# Searching crystals that contain caesium for a target electronic permittivity

Goal: find, among 13 crystals that contain caesium, a crystal whose electronic permittivity is 3.44 within 0.09. Calculations use PBE in VASP, one candidate at a time. Previous calculations give these band gaps for the candidates.

\begin{tabular}{lrr}
\hline
candidate & structure & band gap (eV) \\
\hline
CsLiI2 & P-3m1 & 3.5 \\
Cs4I3Br & Im-3m & 3.7 \\
Cs2RbCl3 & I4/mmm & 4.8 \\
CsAuSe & Cmcm & 1.7 \\
CsCu3O2 & P-3m1 & 1.4 \\
CsPH2O4 & P2\_1 & 5.1 \\
CsRb2KI2Br2 & I-4m2 & 3.8 \\
Cs2InAuBr6 & I4/mmm & 1.0 \\
CsKBr2 & R-3m & 4.2 \\
CsNaTa2O6 & P4/mmm & 2.0 \\
CsCu3S2 & P-3m1 & 1.8 \\
CsTlI2 & P4/mmm & 2.7 \\
CsNaS & P4/nmm & 2.4 \\
\hline
\end{tabular}

Among crystals that contain caesium, a larger band gap has mostly gone with a lower electronic permittivity in earlier results, so the choice is made with that in mind.

Starting with CsPH2O4, the result is 2.33. Below target, so the next pick is Cs4I3Br, whose band gap, 3.7 eV, is smaller. Result: 3.12. With the value too low, CsLiI2 comes next for its smaller band gap of 3.5 eV, and it gives 3.40. That matches the target within tolerance, and the search ends with this crystal.